Search among 10 crystals of four elements for a mean nearest-neighbour distance of 2.525 Å, tolerance 0.030 Å. Method: MACE-MPA-0 in MACE, one candidate per run.

Known mean atomic mass for all candidates:

| candidate | structure | mean atomic mass (u) |
|---|---|---|
| BaSrCu2O4 | Amm2 | 52.00 |
| LaNi2SiSn | I4mm | 80.62 |
| HfNb3Si3Ge | Pm | 76.76 |
| YSc2Ga2N5 | R3m | 38.83 |
| AlGaB2O6 | R32 | 21.43 |
| KBa2BrO6 | Fm-3m | 48.97 |
| HfTa2ZnO8 | P2 | 61.15 |
| InCuSi2O6 | R3 | 33.05 |
| ZrGa2PbO6 | R32 | 53.39 |
| Ba2SrHf3O9 | Pmm2 | 69.45 |

In earlier results for crystals of four elements, mean atomic mass and mean nearest-neighbour distance mostly rise together. A higher mean atomic mass points to a larger mean nearest-neighbour distance. The next candidate is picked on that basis. First candidate: ZrGa2PbO6. Its mean nearest-neighbour distance is 2.048 Å. Below target. Next candidate: LaNi2SiSn, whose mean atomic mass is higher at 80.62 u. Result: 2.540 Å. The target was 2.525 Å. This crystal meets it, so the search stops.